The question here is at which biaxial strain in the (0001) plane the minimum direct gap of LuGa2InO6 (R3) reaches 2.75 eV, within 0.01 eV. Calculations with PBEsol in VASP answer it. Keep in mind that we can only run the calculations at -1.6, -0.8, 0, +0.8 and +1.6 %, so the answer has to be one of those settings.

Starting at 0 %, the value is 2.64 eV. The value is too low, but a single run cannot show which way the setting should change. A second run at -0.8 % gives 2.70 eV.

If the value changed linearly, the target would be reached near -1.47 %. So the next run is at -1.6 %, the nearest setting available, giving 2.75 eV. Since this is within the tolerance, the search is finished, with three runs in total.